The aim is to find, among 11 crystals that contain aluminium, a crystal whose minimum direct gap is 3.07 eV within 0.09 eV. We use SCAN in GPAW 26.7.0 and calculate one candidate at a time. All calculations start from structures relaxed with r2SCAN. Each candidate's mean atomic mass is available in advance, as listed below.

```
candidate           mean atomic mass (u)
AlGa2BN4 (Pm)                         29
AlGaInAs3 (Imm2)                      73
Sc3Al2InN6 (Cm)                       32
Al7GaAs8 (P-4m2)                      54
Al2Ga3InP6 (P3m1)                     47
Al2Ag2SeS3 (C2)                       56
AlAgSeS (Cc)                          61
ScAlBi2O6 (P4/mmm)                    59
AlAs (zinc blende)                    51
ScAl2B5N8 (Cm)                        17
ScAl2B5As8 (Cm)                       47
```

For crystals that contain aluminium, earlier results suggest that as the mean atomic mass rises, the minimum direct gap tends to fall. That helps in choosing which candidate to try.

First we calculate Sc3Al2InN6 and obtain 2.64 eV.

Since the value is too low, we move to AlGa2BN4, which has a lower mean atomic mass (29 u). The result is 3.04 eV.

The search ends here, since this crystal is the one sought.